Finding the pressure that gives HgO (rock salt) a wanted density

The task is to find the pressure at which the density of HgO (rock salt) reaches 13.1 g/cm³, within 0.1 g/cm³. We answer it with MS2 calculations in VASP. Calculations are available only at 0, 4, 8, 12 and 16 GPa, so the answer has to be chosen from among these settings.

At 0 GPa, the first run gives a value of 12.5 g/cm³. As the value we have is too low, we use the fact that pressure raises the density to decide where to go next. This points to 8 GPa, for which the calculation gives 13.2 g/cm³.

This is within the tolerance, so the search ends here after two runs. Interpolating between the runs, we estimate that a value of exactly 13.1 g/cm³ would lie at about 6.86 GPa.